# Searching crystals with the cubic perovskite structure for a target Debye temperature

Among 11 crystals with the cubic perovskite structure, which one has a Debye temperature of 551.6 K, to within 20.0 K? Each candidate is calculated in turn with r2SCAN, using VASP 6.6.1.

The table below lists the mean nearest-neighbour distance of every candidate, taken from earlier calculations.

```
candidate  mean nearest-neighbour distance (Å)
GdGaO3                                    2.07
CsSbO3                                    2.24
PbTiO3                                    2.13
PbGeO3                                    2.08
BaNbO3                                    2.24
KMgF3                                     2.15
SnSiO3                                    1.99
CsCdBr3                                   3.00
SrWO3                                     2.16
RbMgF3                                    2.19
CsPbI3                                    3.44
```

Among crystals with the cubic perovskite structure, a larger mean nearest-neighbour distance has mostly gone with a lower Debye temperature in earlier results. This helps us decide which candidate to try.

The search begins with PbTiO3, for which the result is 517.4 K. Too low. A smaller mean nearest-neighbour distance should help, so GdGaO3 is next, with a mean nearest-neighbour distance of 2.07 Å. It gives 559.5 K. As this falls within the tolerance, the search ends with this crystal, after two runs in total.